# The longitudinal speed of sound of ScN (rock salt) as a function of share of Sc replaced by Y

To pin down the share of Sc replaced by Y at which ScN (rock salt) had a longitudinal speed of sound of 7.316 km/s, within 0.100 km/s, a series of PET-OMAD-S runs was made in UPET. Only a fixed set of settings was available for the simulations: 0, 25, 75 and 100 %.

Starting at 25 %, the calculation returned 8.925 km/s. That was too high, and a single run could not show which way to go, so a second run followed at 75 %. It gave 7.782 km/s. Fitting a straight line to the last two runs gave an estimate of about 95 %. The closest available setting was 100 %, and it yielded 7.301 km/s. That was close enough to 7.316 km/s, and the search ended after three runs.